**Selecting from point defects in crystals that contain nitrogen by defect formation energy**

The search covers 12 point defects in crystals that contain nitrogen and looks for a defect formation energy of 8.37 eV, allowing 0.30 eV. Candidates are calculated singly with PBEsol, using Quantum ESPRESSO 7.5. Earlier calculations already provide the outward shift of the neighbours for every candidate, and these values are collected in the following table.

\begin{tabular}{lrrr}
\hline
candidate & crystal structure & defect & mean outward shift of neighbours (Å) \\
\hline
Al2InN3 & P3m1 & Al vacancy (site 3 of 4), cell of 35 atoms & 0.4 \\
Nb6CN2 & P-3m1 & C vacancy, cell of 35 atoms & 0.0 \\
Zr3HfN4 & R-3m & Zr-on-Hf antisite, cell of 32 atoms & 0.0 \\
GaAlN2 & P3m1 & Al-on-Ga antisite, −2\% biaxial strain in the (0001) plane, cell of 36 atoms & 0.0 \\
Hf4CN3 & R-3m & N vacancy (site 1 of 2), cell of 31 atoms & 0.0 \\
YIn2N3 & P-3m1 & Y vacancy, cell of 23 atoms & 0.1 \\
AlIn3N4 & P3m1 & N vacancy (site 4 of 4), cell of 31 atoms & -0.1 \\
SiGe5N8 & Pm & N vacancy (site 3 of 8), cell of 27 atoms & -0.1 \\
Al2Ga3InN6 & R3 & N vacancy (site 1 of 4), cell of 23 atoms & 0.0 \\
Si2Ge3SnN8 & Pm & N vacancy (site 1 of 8), cell of 27 atoms & -0.1 \\
Ti3CN2 & P-3m1 & Ti vacancy (site 1 of 3), cell of 47 atoms & 0.1 \\
TiMoN & P3m1 & Ti vacancy, cell of 26 atoms & 0.0 \\
\hline
\end{tabular}

In earlier results for point defects in crystals that contain nitrogen, crystals whose outward shift of the neighbours is larger mostly have a defect formation energy that is higher, which serves as a guide for the selection.

For the Ti vacancy in Ti3CN2, the first crystal calculated, the defect formation energy is 4.09 eV. The result falls short of the target, so the search moves to the Al vacancy in Al2InN3, whose outward shift of the neighbours of 0.4 Å is larger. It gives 8.43 eV. With this value the crystal meets the requirement, and no further candidates need to be calculated.